We look for a band gap of 0.9 eV, within 0.2 eV, among 14 crystals of space group Pm. The candidates are calculated one after the other with GLLB-SC, run in GPAW. The atomic positions and cell shapes had already been relaxed with PBEsol. The present calculations start from those structures.

The mean atomic mass of every candidate is known beforehand and is shown below.

```
candidate     mean atomic mass (u)
Al7InN8                      25.98
ZrSi5N8                      24.55
Si7SnC8                      25.71
Si2GeN4                      26.40
K2TaNbO6                     44.80
AlGaIn2P4                    56.28
Si2Ge3SnN8                   36.06
GaInAsP                      72.61
Cd6HgPbSe8                  107.13
ZrHf2TiO8                    52.01
Hf2Si2GeSnN8                 51.18
Ge5SnSe6                     79.64
Mg2Zn2Te2SeS                 68.20
GaAl3N4                      25.84
```

Earlier results for crystals of space group Pm show that those with a higher mean atomic mass mostly have a smaller band gap. We use this to guide the choice. We begin with Hf2Si2GeSnN8. Its band gap comes out as 3.2 eV. That is too high, so next we pick a crystal with a higher mean atomic mass: Ge5SnSe6, at 79.64 u. It gives 0.3 eV. Drawing a straight line through the last two results, we expect the target near a mean atomic mass of 73.75 u. The closest remaining candidate is GaInAsP at 72.61 u, and it gives 1.0 eV. This is within the tolerance of the target, so this crystal is the one we were looking for.